**The minimum optical phonon frequency across crystals that contain aluminium and the crystal closest to a target**

We are looking among 13 crystals that contain aluminium for one with a minimum optical phonon frequency of 40.41 cm⁻¹, give or take 7.00 cm⁻¹. Each candidate is calculated separately with PET-OMAD-S in UPET.

For each candidate, the bulk modulus is already known from earlier calculations, as listed here.

```
candidate    structure  bulk modulus (GPa)
Al7GaAs4P4        Pmm2                  76
AlIn3Sb2As2         C2                  50
TiAlN2          P4/mmm                 226
TiAl4W            Amm2                 123
AlB2N3            P3m1                 282
ScAlAg2        Heusler                  97
AlGaIn6N8           Pm                 141
Al3In3As5P        P3m1                  62
Al5Mo           P6_322                 127
Al3Pt2           P-3m1                 152
LuZnAlC2         P-4m2                 134
Zr4AlGe          P-6m2                 107
Sc4Al3GaN8          Pm                 214
```

In earlier results for crystals that contain aluminium, the minimum optical phonon frequency was mostly higher where the bulk modulus was higher. This tells us which candidate to try next. First up is Zr4AlGe, which gives 100.51 cm⁻¹. Since that is too high, we choose AlIn3Sb2As2, with a lower bulk modulus of 50 GPa, and obtain 45.02 cm⁻¹. The search stops with this crystal, since it is the one we were looking for.